We search 8 crystals that contain thallium for one with a minimum direct gap of 3.7 eV, within 0.1 eV. Each candidate is calculated separately with TPSS in VASP. All crystal structures had been relaxed with PBE before these calculations.

Each candidate's mean atomic mass is given here:

\begin{tabular}{lrr}
\hline
candidate & structure & mean atomic mass (u) \\
\hline
TlBiTe2 & R-3m & 167.1 \\
ZnTl2Cl4 & P2\_1 & 88.0 \\
TlSbTe2 & R-3m & 145.3 \\
Tl5ICl4 & P4/mmm & 129.1 \\
LuTlTe2 & R-3m & 158.6 \\
ZnTl2Br4 & P2\_1 & 113.4 \\
ZnTl2I4 & P2\_1 & 140.2 \\
InTlBi2F8 & Cm & 74.1 \\
\hline
\end{tabular}

We use a trend from earlier results for crystals that contain thallium: where the mean atomic mass is higher, the minimum direct gap is mostly smaller.

We calculate ZnTl2I4 first and get 3.2 eV. Below target. Tl5ICl4 has a lower mean atomic mass, 129.1 u, and gives 2.6 eV. Tl5ICl4 does not follow the rule of thumb and lands further off. The mean atomic mass is not the whole story. We go on. Since the result is too low, the next candidate has a lower mean atomic mass: ZnTl2Br4, at 113.4 u, giving 3.7 eV. This crystal is the one we were looking for.